A search among films with (10-10) faces for a given ionisation energy

Which of 8 films with (10-10) faces has an ionisation energy of 4.6 eV, within 0.1 eV? The ionisation energy is calculated with PBE in VASP 6.6.1, one candidate at a time. For each candidate, the band gap from previous calculations is given in the table below.

```
candidate,crystal structure,film,band gap (eV)
Pb3Te2S(10-10),P-3m1,11.7 Å,0.422
GaN(10-10),wurtzite,5.6 Å,1.795
Al4InN5(10-10),–,"14 Å, In at the surface",0.708
Si3Sn(10-10),P-3m1,"7.0 Å, H-capped",0.563
Zn3S2O(10-10),–,"10 Å, O at the surface",1.605
Mg2TeS(10-10),–,"7 Å, S at the surface",1.424
Y2Sc4Al3N9(10-10),–,"8 Å, Y at the surface",0.428
ScGaN2(10-10),R-3m,3.6 Å,0.583
```

As a guide, earlier data on films with (10-10) faces show that the ionisation energy is mostly higher for those whose band gap is larger.

1. For Y2Sc4Al3N9(10-10), the first candidate, the ionisation energy comes out as 3.1 eV.
2. The value lies below the target, so Mg2TeS(10-10), whose band gap is larger at 1.424 eV, is calculated next. It gives 5.4 eV.
3. This is above the target, so the next candidate has a smaller band gap: Al4InN5(10-10), with a band gap of 0.708 eV. It gives 4.7 eV.

The target of 4.6 eV is met by Al4InN5(10-10), at 4.7 eV. The search took three runs.